# Screening of crystals that contain phosphorus for a target maximum zone-centre phonon frequency without LO shift

Which of 9 crystals that contain phosphorus has a maximum zone-centre phonon frequency without LO shift of 379 cm⁻¹, to within 6 cm⁻¹, is determined by calculating one candidate after another with PET-MAD-S 1.6 in UPET 0.3.1. The table below summarizes the mean atomic mass of each candidate, which does not need to be calculated.

| candidate | structure | mean atomic mass (u) |
|---|---|---|
| Ga2SbP | P-4m2 | 73.05 |
| ZrP2S6 | Fdd2 | 38.39 |
| Sn2PbP2 | P-4m2 | 101.31 |
| Al2In3As2P3 | R3m | 64.12 |
| AlCuSn2P4 | I-4 | 56.48 |
| Al7InP8 | R3m | 34.47 |
| AlIn5P6 | P3m1 | 65.58 |
| Ga2InAsP2 | Imm2 | 65.19 |
| Ga5As4P | R3m | 67.93 |

Among crystals that contain phosphorus, earlier results indicate that the maximum zone-centre phonon frequency without LO shift is mostly lower where the mean atomic mass is higher. This trend was used in selecting candidates.

The calculation for AlIn5P6, chosen as the first candidate, gives 435 cm⁻¹. A crystal with a higher mean atomic mass is required because the result lies above the target. Ga2SbP, with a mean atomic mass of 73.05 u, is calculated next and gives 325 cm⁻¹. From a linear estimate, a mean atomic mass of about 69.38 u is expected to give the target. The calculation is therefore performed for Ga5As4P (67.93 u), the closest remaining candidate, giving 356 cm⁻¹. The search for a crystal with 379 cm⁻¹ was ended after three runs. The results indicate that such a crystal should have a mean atomic mass between 65.58 u and 67.93 u, yet the untried candidates all lie outside this range. The closest result is that of Ga5As4P, 356 cm⁻¹.